### Screening crystals that contain magnesium for a chosen value of band gap

We search 10 crystals that contain magnesium for a band gap of 1.241 eV, within 0.080 eV, calculating one candidate at a time with WC in SIESTA. The geometries were taken from an earlier relaxation with r2SCAN, a method different from the one used here. The mean atomic mass is already known for every candidate and is listed below:

```
candidate           mean atomic mass (u)
MgZnO2 (Pmc2_1)                    30.42
SrMg2Sb2 (P-3m1)                   75.95
MgZnSn2As4 (Aem2)                  78.35
SrMg2As2 (P-3m1)                   57.21
MgCd2S3 (Pmn2_1)                   57.55
MgCd3Se4 (R-3m)                    84.68
MgZn4Te5 (R3m)                     92.38
Mg4ZnO5 (C2/m)                     24.26
Mg4TeSe3 (P3m1)                    57.72
MgZnSn2As4 (I-42m)                 78.35
```

For crystals that contain magnesium, earlier results indicate that the mean atomic mass and the band gap mostly move in opposite directions, with a higher mean atomic mass going with a smaller band gap. We let this guide the search.

The first candidate is MgCd3Se4, whose band gap comes out at 0.000 eV.

That is too low, so the next candidate should have a lower mean atomic mass: Mg4TeSe3, with 57.72 u, which gives 1.685 eV.

The value is too high. A higher mean atomic mass should help, so we take SrMg2Sb2, whose mean atomic mass is 75.95 u, and obtain 1.134 eV.

After three runs, the search stops without finding the crystal it was meant to find. The rule behind the search and the values obtained so far place the wanted mean atomic mass between 57.72 u and 75.95 u, but no remaining candidate has a mean atomic mass in that range. Of the crystals computed, SrMg2Sb2 came closest, with 1.134 eV.